**Finding the biaxial strain in the (110) plane that gives ZrVIrSi2 (I-4m2) a chosen mean nearest-neighbour distance**

For ZrVIrSi2 (I-4m2), we look for the biaxial strain in the (110) plane at which the mean nearest-neighbour distance comes to 2.4949 Å, within 0.0020 Å. Each run is a calculation with SevenNet-0 in SevenNet. Calculations are available only at the following settings: -2, -1, 0, +1 and +2 %.

The first run, at +2 %, gives 2.4977 Å.

The value so far is too high. Since stretching a crystal usually moves its atoms apart, the next setting should lie on the side this indicates, so we try 0 %. It gives 2.4835 Å.

The results at 0 % and +2 % enclose the target. We therefore run at +1 %, in between, and get 2.4901 Å.

No available setting meets the target. The neighbouring settings +1 % and +2 % give results on either side of 2.4949 Å, yet both fall outside the tolerance. The nearest is +2 %, with 2.4977 Å, and linear interpolation between the two places the target at about +1.6 %.